### Screening crystals of two elements for a wanted elastic constant C11

The task is to pick, from 14 crystals of two elements, a crystal whose elastic constant C11 is 472.7 GPa, within 10.0 GPa. The elastic constant C11 is computed with SevenNet-0 in SevenNet, one candidate after another.

Here is the mean nearest-neighbour distance for each candidate, taken from earlier calculations:

| candidate | structure | mean nearest-neighbour distance (Å) |
|---|---|---|
| Ta2Co | I4/mcm | 2.574 |
| Fe2Ni | antifluorite | 2.349 |
| NbMo3 | P4/mmm | 2.774 |
| TiO2 | Pa-3 | 1.993 |
| Ta7In | Im-3m | 2.889 |
| ZrN | rock salt | 2.308 |
| In6Pt | P4/mmm | 2.937 |
| TiAg3 | Cu3Au type | 2.922 |
| TiPd | P4/mmm | 2.793 |
| PdTe | NiAs type | 2.822 |
| NiPt3 | Cu3Au type | 2.741 |
| RhTe | NiAs type | 2.752 |
| Hf2Cu3 | P4/nmm | 2.696 |
| NaBi2 | cubic Laves | 3.516 |

For crystals of two elements, earlier results show that those with a larger mean nearest-neighbour distance mostly have a lower elastic constant C11. That helps decide which candidate to try next.

1. The first candidate, NiPt3, gives 287.3 GPa.
2. This is too low. Going to a smaller mean nearest-neighbour distance leads to ZrN, at 2.308 Å, which gives 467.1 GPa.

So this is the one, and the search ends after two runs.